We now ask which of 10 crystals that contain oxygen has a band gap of 3.7 eV, within 0.2 eV, calculating the band gap for one candidate at a time with LAK in VASP. The starting point for these calculations was a set of structures already relaxed with PBEsol. For each candidate the mean atomic mass is already known, as the following table shows.

```json
[
  {"candidate": "SiO2 (P3_121)", "mean atomic mass (u)": 20.03},
  {"candidate": "BaSrRh2O6 (P4/mmm)", "mean atomic mass (u)": 52.68},
  {"candidate": "BaSrZrSnO6 (P4mm)", "mean atomic mass (u)": 53.09},
  {"candidate": "Ca5S4O (I4/mmm)", "mean atomic mass (u)": 34.46},
  {"candidate": "SrCa2Zr2Nb2O12 (R-3m)", "mean atomic mass (u)": 38.32},
  {"candidate": "SrSc2HfO6 (Imm2)", "mean atomic mass (u)": 45.20},
  {"candidate": "Zn3CdO4 (Cm)", "mean atomic mass (u)": 46.57},
  {"candidate": "SiCO4 (C2)", "mean atomic mass (u)": 17.35},
  {"candidate": "ScAlO3 (R3c)", "mean atomic mass (u)": 23.99},
  {"candidate": "SrHfTiPbO6 (F-43m)", "mean atomic mass (u)": 61.72}
]
```

Since earlier results for crystals that contain oxygen mostly pair a higher mean atomic mass with a smaller band gap, we can use the mean atomic mass to steer the search among these candidates.

The search opens with SrHfTiPbO6, whose calculated band gap is 3.3 eV. Since the value is too low, the search turns to a lower mean atomic mass, choosing BaSrZrSnO6 (53.09 u). It gives 3.7 eV. With this result inside the tolerance, we have found the crystal we were looking for.